The task is to find the share of S replaced by Se at which WMoTeS3 (single layer) has a mean nearest-neighbour distance of 2.5695 Å, within 0.0050 Å. I use MACE-MPA-0 in MACE for the calculations. I can only run the calculations at 0, 33.3, 66.7 and 100 %, so the answer must be picked from these settings.

My first run, at 66.7 %, gives 2.5130 Å. The result falls short of the target, and a single run gives no direction. I therefore try 33.3 %, which yields 2.4890 Å. I went in the wrong direction. The next run is at 100 %, on the other side, and it yields 2.5722 Å. This meets the target of 2.5695 Å within the tolerance, and the search stops. By interpolation between runs, the setting for exactly 2.5695 Å is about 98.5 %.